## Selecting one of the crystals of three elements by its maximum zone-centre phonon frequency without LO shift

Goal: a maximum zone-centre phonon frequency without LO shift of 340.1 cm⁻¹, within 20.0 cm⁻¹. Candidates: 10 crystals of three elements. Method: SevenNet-0+D3(BJ) in SevenNet 0.13.0, one candidate per run. We already know the volume per atom of every candidate from earlier calculations. Here they are.

```
candidate                 volume per atom (Å³)
Ga8Se5S3 (P3m1)                          23.62
WTeS (P-3m1)                             20.27
Li2SnO3 (Cmc2_1)                         12.00
YAlO3 (R3m)                              12.65
Al5Sb4As (Imm2)                          27.67
NaPF4 (Cmcm)                             15.30
HfGeO4 (Cmmm)                            11.04
TiSiO4 (I4_1md)                           9.13
Hf2SnS6 (C2/m)                           21.72
YAlO3 (cubic perovskite)                 10.06
```

We use a trend from earlier results. In crystals of three elements, the maximum zone-centre phonon frequency without LO shift is mostly lower when the volume per atom is larger.

The first candidate is TiSiO4. Its maximum zone-centre phonon frequency without LO shift comes out at 892.7 cm⁻¹.

The result is above the target. Next: a crystal with a larger volume per atom, namely Ga8Se5S3 (23.62 Å³). Result: 307.2 cm⁻¹.

A straight line through the last two results reaches the target at a volume per atom near 22.81 Å³. The closest candidate still left is Hf2SnS6 (21.72 Å³), which gives 328.1 cm⁻¹.

So this is the crystal we were looking for.